VCuBr2F (P2/m): the pressure that gives a mean nearest-neighbour distance of 2.33 Å within 0.01 Å is sought. Each run uses PET-OMat-S in UPET. We can compute at 0, 2.5, 5 and 10 GPa, and at no setting in between.

Starting at 0 GPa: 2.36 Å. Current result: too high. Because pressure usually brings the atoms closer together, 2.5 GPa is the setting to try next. The run gives 2.33 Å. The target is met within tolerance after two runs. No further runs.